### Matching a required change in volume per atom within a set of tellurium-doped crystals that contain phosphorus

The search is for a crystal among 14 tellurium-doped crystals that contain phosphorus whose change in volume per atom is 2.2 % within 0.2 %. Calculations with PET-OMAD-S in UPET are done for one candidate at a time. For each candidate, distance to the site's neighbours is already known from earlier calculations and is listed here:

```json
[
  {"candidate": "Ir2P", "crystal structure": "antifluorite", "defect": "Te-doped, cell of 24 atoms", "mean distance to neighbours (Å)": 2.5505},
  {"candidate": "Mo3PC2", "crystal structure": "R32", "defect": "Te-doped, cell of 24 atoms", "mean distance to neighbours (Å)": 2.5476},
  {"candidate": "AlInBiP", "crystal structure": "Pm", "defect": "Te-doped, cell of 32 atoms", "mean distance to neighbours (Å)": 2.8341},
  {"candidate": "Al5AsP4", "crystal structure": "I-4", "defect": "Te-doped, cell of 40 atoms", "mean distance to neighbours (Å)": 2.6626},
  {"candidate": "K4Na4AsPCl2", "crystal structure": "Pm", "defect": "Te-doped, cell of 24 atoms", "mean distance to neighbours (Å)": 3.3604},
  {"candidate": "AlIn4Sb2P3", "crystal structure": "R3m", "defect": "Te-doped, cell of 30 atoms", "mean distance to neighbours (Å)": 2.7758},
  {"candidate": "Ga2PN", "crystal structure": "P3m1", "defect": "Te-doped, cell of 36 atoms", "mean distance to neighbours (Å)": 2.5350},
  {"candidate": "Sc2PBr3", "crystal structure": "P4/mmm", "defect": "Te-doped, cell of 24 atoms", "mean distance to neighbours (Å)": 2.8977},
  {"candidate": "GaInSbP", "crystal structure": "P3m1", "defect": "Te-doped, +2% biaxial strain in the (0001) plane, cell of 36 atoms", "mean distance to neighbours (Å)": 2.9130},
  {"candidate": "B4PN3", "crystal structure": "Pmm2", "defect": "Te-doped, cell of 32 atoms", "mean distance to neighbours (Å)": 2.0776},
  {"candidate": "Na2Ge3P3", "crystal structure": "C2/m", "defect": "Te-doped, cell of 48 atoms", "mean distance to neighbours (Å)": 2.6783},
  {"candidate": "AlInSbP", "crystal structure": "R3m", "defect": "Te-doped, cell of 28 atoms", "mean distance to neighbours (Å)": 2.7786},
  {"candidate": "Ga2AsP", "crystal structure": "R3m", "defect": "Te-doped, cell of 28 atoms", "mean distance to neighbours (Å)": 2.6483},
  {"candidate": "Pd3P", "crystal structure": "Pnma", "defect": "Te-doped, cell of 32 atoms", "mean distance to neighbours (Å)": 2.6108}
]
```

For tellurium-doped crystals that contain phosphorus, earlier results show that a larger distance to the site's neighbours mostly goes with a smaller change in volume per atom. This was used to guide the choice.

The search begins with Te-doped Ir2P. Its change in volume per atom comes out as 3.6 %. To bring the result down, Te-doped AlIn4Sb2P3 was tried, having a larger distance to the site's neighbours of 2.7758 Å. It gives 0.4 %. A linear estimate from the last two results places the target near a distance to the site's neighbours of 2.6491 Å. The closest remaining candidate is Te-doped Ga2AsP, at 2.6483 Å, which gives 1.9 %. The linear estimate based on the last two points gives a distance to the site's neighbours of about 2.6228 Å. Among the candidates not yet calculated, Te-doped Pd3P is closest at 2.6108 Å. It gives 3.1 %. No crystal meeting the criterion was identified in four runs. The required distance to the site's neighbours is estimated to lie between 2.6108 Å and 2.6483 Å, judging from the results obtained and the rule followed in the search. None of the candidates not yet computed has a value in that range. The best result was recorded for Te-doped Ga2AsP: 1.9 %.